The mean nearest-neighbour distance of Ti6Nb2Si7Ge (Pmmm) was to be brought to 2.5823 Å, within 0.0009 Å, by choosing the pressure. Each run used PBEsol in GPAW. Runs were possible only at 0, 2, 4 and 6 GPa.

The first run, at 2 GPa, gave 2.5844 Å.
It is known that pressure usually brings the atoms closer together. Because the current value was too high, 6 GPa was chosen next. It gave 2.5755 Å.
Since the results at 2 GPa and 6 GPa bracketed the target, 4 GPa was tried next and gave 2.5798 Å.
No available setting satisfied the tolerance. The two neighbouring runs, 2 GPa and 4 GPa, enclosed 2.5823 Å between them. The nearer result belonged to 2 GPa (2.5844 Å), and linear interpolation indicated about 2.9 GPa.